The aim is to find, among 14 crystals of four elements, a crystal whose volume per atom is 12.9 Å³ to within 0.6 Å³. Candidates were calculated one after another using LDA in VASP 6.6.1. Each candidate is listed below together with its known mean atomic mass.

| candidate | mean atomic mass (u) |
|---|---|
| La2ScAlO6 (P4/mmm) | 44.58 |
| FePdSeO (Pm) | 64.31 |
| Ga2InBSb4 (P3m1) | 94.01 |
| ZrHfCo4Si4 (Cmmm) | 61.78 |
| TiNbMn2Fe2 (Cmc2_1) | 60.39 |
| MnRu3B2C2 (P-6m2) | 50.47 |
| ZrTi4Nb3N8 (R3m) | 42.09 |
| HfSiGeO6 (P2) | 41.69 |
| Sr2TiMnSe6 (Fm-3m) | 75.19 |
| CoNi4Pt2Ru (Pmmm) | 98.12 |
| Ba2ZrTaO6 (Fm-3m) | 64.28 |
| ZnHgTeS (P3m1) | 106.41 |
| BaCaRu2O6 (I-42m) | 47.55 |
| Zr2Ni2SiGe3 (Pm) | 68.23 |

In earlier results for crystals of four elements, crystals with a higher mean atomic mass have mostly shown a larger volume per atom. This observation is used to choose among the candidates. A first calculation on ZrTi4Nb3N8 yields 9.9 Å³. To raise the result, a candidate with a higher mean atomic mass is needed. MnRu3B2C2, at 50.47 u, gives 9.2 Å³. The result for MnRu3B2C2 does not follow the expected trend and moves away from the target. The mean atomic mass is therefore only a partial guide, and further candidates are considered. To raise the result, a candidate with a higher mean atomic mass is needed. Ba2ZrTaO6, at 64.28 u, gives 13.8 Å³. The last two results define a straight line. It reaches the target at a mean atomic mass of about 61.58 u. Among those left, ZrHfCo4Si4 is closest, at 61.78 u, and gives 12.8 Å³. This crystal meets the target within the tolerance and is the one sought.